The aim is to find, among 10 crystals of three elements, a crystal with a Debye temperature of 529.2 K, accepted within 7.0 K. Each candidate is calculated separately with WC, using Quantum ESPRESSO 7.5. The mean atomic mass of each candidate is already known and is listed below.

```json
[
  {"candidate": "RbAlO2", "structure": "Fd-3m", "mean atomic mass (u)": 36},
  {"candidate": "Sc3PbC", "structure": "Pm-3m", "mean atomic mass (u)": 71},
  {"candidate": "NbFeSb", "structure": "half-Heusler", "mean atomic mass (u)": 90},
  {"candidate": "KZnF3", "structure": "cubic perovskite", "mean atomic mass (u)": 32},
  {"candidate": "Hg3PbTe4", "structure": "P-43m", "mean atomic mass (u)": 165},
  {"candidate": "KMgF3", "structure": "cubic perovskite", "mean atomic mass (u)": 24},
  {"candidate": "SrTiO3", "structure": "cubic perovskite", "mean atomic mass (u)": 37},
  {"candidate": "SrHfO3", "structure": "cubic perovskite", "mean atomic mass (u)": 63},
  {"candidate": "LaRh3B", "structure": "Pm-3m", "mean atomic mass (u)": 92},
  {"candidate": "HfRh3B", "structure": "Pm-3m", "mean atomic mass (u)": 100}
]
```

In earlier results for crystals of three elements, the Debye temperature mostly falls as the mean atomic mass rises, so that a higher mean atomic mass goes with a lower Debye temperature. The candidates are chosen accordingly.

The search begins with Hg3PbTe4, which gives 71.9 K. Because the value is too low, the search turns to SrTiO3, which has a lower mean atomic mass (37 u). The calculation gives 691.4 K. From the last two points, a straight line predicts a mean atomic mass of roughly 71 u. The nearest remaining crystal is Sc3PbC, with 71 u. It yields 446.0 K. The last two results, joined by a straight line, meet the target at a mean atomic mass of about 59 u. Of the remaining crystals, SrHfO3 (63 u) is closest. It gives 508.8 K. The search ends here without a match. Judging by the results so far and the rule that guided the search, the wanted crystal should have a mean atomic mass between 37 u and 63 u, yet none of the untried candidates falls in that range. The closest result came from SrHfO3, at 508.8 K.